At which strain along [001] under uniaxial stress does the volume per atom of CrSBr (Pmmn) reach 22.35 Å³? A deviation of 0.03 Å³ is allowed. The runs use rev-vdW-DF2 in VASP 6.6.1. The settings at which a calculation may be performed are restricted to -1.6, -0.8, 0, +0.8 and +1.6 %.

The search begins at 0 %. There the value is 22.05 Å³. So far the result was too low. It is known that stretching a crystal usually gives it more volume. That pointed to +0.8 % as the next setting. The run gave 22.19 Å³. A straight line through the last two runs reaches the target at about +1.71 %. The nearest available setting is +1.6 %. It gives 22.34 Å³. This result is within the tolerance. In total the search used three runs.